The question here is which biaxial strain in the (10-10) plane gives Si3Ge7 (R3m) a mean nearest-neighbour distance of 2.407 Å, within 0.002 Å, and we settled it with PET-OMat-S calculations in UPET 0.3.1. The available runs are restricted to -1.6, -0.8, 0, +0.8 and +1.6 %, and intermediate settings were not computed.

The first run, at +1.6 %, gives 2.444 Å. Given that stretching a crystal usually moves its atoms apart, a value that is too high points toward +0.8 %, and the run there gave 2.437 Å. Since the value moved toward the target without reaching it, we went on to 0 %, which yields 2.430 Å. That step went the right way but not far enough, so we moved further to -1.6 %, which gives 2.407 Å. This lies within the tolerance around the target of 2.407 Å, so the search ends after four runs.